## Target minimum direct gap of YScGa2O6 (P-3m1): scan over biaxial strain in the (10-10) plane

Calculations with PBEsol in VASP were used to find the biaxial strain in the (10-10) plane giving YScGa2O6 (P-3m1) a minimum direct gap of 3.14 eV, within 0.03 eV. Only the settings -3, -1.5, 0, +1.5 and +3 % were available for the runs.

The search began at 0 %, which gave 2.98 eV.

The result fell short of the target, but a single run gave no direction. A second run at -1.5 % gave 3.12 eV. This was within the tolerance, and the search ended after two runs.